It is asked at which thickness of a film with (0001) faces the surface energy of Nb3Te4 (P6_3/m) reaches 0.42 J/m², within 0.02 J/m². The question is answered by calculations with PBE in CP2K. The settings open to calculation are restricted to 3.7, 5.5, 7.3 and 9.1 Å.

A first calculation is made at 9.1 Å, giving 0.83 J/m².

A value that is too high was obtained in the first run, which used the end point of the range of settings. The remaining settings all lie on one side of it, and 5.5 Å is taken next. It gives 0.68 J/m².

Although the value moved towards the target, it did not reach it. The setting is therefore taken further, to 3.7 Å, which gives 0.43 J/m².

This is within the tolerance, and the search ends.